Which of 13 point defects in crystals that contain silicon has a substitution energy of 1.0 eV, within 0.1 eV? We calculate the substitution energy one candidate at a time with PET-OMAD-S in UPET.

Earlier calculations already provide the change in volume per atom for every candidate, listed here.

| candidate | crystal structure | defect | change in volume (%) |
|---|---|---|---|
| Si2GeSn | R3m | C-doped, cell of 28 atoms | -4.249 |
| TiSi | Pnma | Ge-doped, cell of 32 atoms | 0.449 |
| Si3Ge5 | Cm | As-doped, cell of 32 atoms | 0.822 |
| SiC | R3m | B-doped, cell of 40 atoms | 1.079 |
| SiGe3 | P-6m2 | As-doped, cell of 32 atoms | 0.263 |
| MoSi2 | I4/mmm | Ga-doped, cell of 27 atoms | 0.640 |
| Si3Ge | P2/m | B-doped, cell of 32 atoms | -2.853 |
| Si3GeC2 | Pmm2 | Ga-doped, cell of 24 atoms | 0.487 |
| Hf2SiAs3 | P-4m2 | Pb-doped, cell of 24 atoms | 2.651 |
| Co2Ni2Si7Ge | Fmm2 | In-doped, cell of 24 atoms | 3.285 |
| Si | Ia-3 | C-doped, cell of 64 atoms | -2.119 |
| SiGe4C5 | Cm | Al-doped, cell of 30 atoms | 0.163 |
| Si4GeC3 | P-4m2 | P-doped, cell of 32 atoms | 3.973 |

The choice is guided by earlier results for point defects in crystals that contain silicon: where the change in volume per atom is larger, the substitution energy is mostly higher as well. The calculation for Pb-doped Hf2SiAs3, the first candidate, yields a substitution energy of 2.4 eV. Too high. The next choice is C-doped Si, whose change in volume per atom of -2.119 % is smaller, and its result is 1.0 eV. This crystal falls within the tolerance and is therefore the match. The search took two runs.